**Target volume per atom of FePt3 (P4/mmm) by varying the strain along [001] under uniaxial stress**

At which strain along [001] under uniaxial stress does the volume per atom of FePt3 (P4/mmm) reach 14.264 Å³, within 0.005 Å³? Calculations with PBEsol in VASP 6.6.1 answer this. No setting other than -1.6, -0.8, 0, +0.8 and +1.6 % can be run.

First result: 14.294 Å³, at 0 %. Because stretching a crystal usually gives it more volume, a result that is too high points to -1.6 %. That run gives 14.244 Å³. A linear estimate from the last two runs puts the target at about -0.96 %, so we run the closest setting, -0.8 %, and get 14.266 Å³. The result is within tolerance, which ends the search after three runs.